Locating a crystal with a chosen band gap among crystals of space group C2 that contain phosphorus

Among 12 crystals of space group C2 that contain phosphorus, we look for one with a band gap of 1.641 eV, within 0.200 eV, calculating the band gap with PBEsol in Quantum ESPRESSO 7.5 for one candidate at a time. For reference, the table below lists the volume per atom of each candidate, taken from earlier calculations.

| candidate | volume per atom (Å³) |
|---|---|
| Ga3AsP2O12 | 13.2 |
| Ga2In4As5P | 25.8 |
| TaNbP2 | 15.5 |
| Al3AsP2O12 | 13.4 |
| In5As3P2 | 27.0 |
| BPS2O2 | 14.9 |
| AlGaP2O8 | 14.5 |
| AlGa2InP4 | 21.4 |
| Cd4P6ICl | 22.7 |
| Al3As2PO12 | 13.6 |
| AlIn4SbAs2P2 | 26.9 |
| TaNb3P4 | 15.5 |

Earlier results for crystals of space group C2 that contain phosphorus show that those with a larger volume per atom mostly have a smaller band gap, and we use this to guide the choice among them.

First in line is Ga2In4As5P. Its band gap is 0.000 eV. Since the value is too low, the next candidate should have a smaller volume per atom. We chose AlGa2InP4, with 21.4 Å³, and found 1.535 eV. The result falls within the tolerance, so this is the crystal the search was after.